Which of 9 crystals of three elements has a volume per atom of 8.728 Å³ within 0.200 Å³? Candidates are calculated one at a time with PBEsol in VASP 6.6.1.

For guidance, the already known mean atomic mass of the candidates is tabulated below.

```json
[
  {"candidate": "AgAuO", "structure": "Cmme", "mean atomic mass (u)": 106.9},
  {"candidate": "La4Ni3O10", "structure": "I4/mmm", "mean atomic mass (u)": 52.5},
  {"candidate": "Al5B3N8", "structure": "Cm", "mean atomic mass (u)": 17.5},
  {"candidate": "ZnAl3Ni4", "structure": "P4/mmm", "mean atomic mass (u)": 47.6},
  {"candidate": "Sc2GaN3", "structure": "I4/mmm", "mean atomic mass (u)": 33.6},
  {"candidate": "Nb2CoCu", "structure": "P4/mmm", "mean atomic mass (u)": 77.1},
  {"candidate": "Mo2AsP3", "structure": "Cm", "mean atomic mass (u)": 60.0},
  {"candidate": "AlCuMo", "structure": "Imma", "mean atomic mass (u)": 62.2},
  {"candidate": "AlWB", "structure": "Cmcm", "mean atomic mass (u)": 73.9}
]
```

Among crystals of three elements, mean atomic mass and volume per atom mostly rise together in earlier results: a higher mean atomic mass goes with a larger volume per atom. The search uses this. AlWB is calculated first. Its volume per atom is 11.500 Å³. To bring the value down, a crystal with a lower mean atomic mass is taken: ZnAl3Ni4, at 47.6 u. Its result is 11.678 Å³. Contrary to expectation, the result for ZnAl3Ni4 moved away from the target. This shows that the mean atomic mass does not account for everything. The search continues from here. Since the value exceeds the target, Al5B3N8 is chosen next for its lower mean atomic mass of 17.5 u. Result: 8.665 Å³. This crystal meets the target of 8.728 Å³ within tolerance. The search ends after three runs.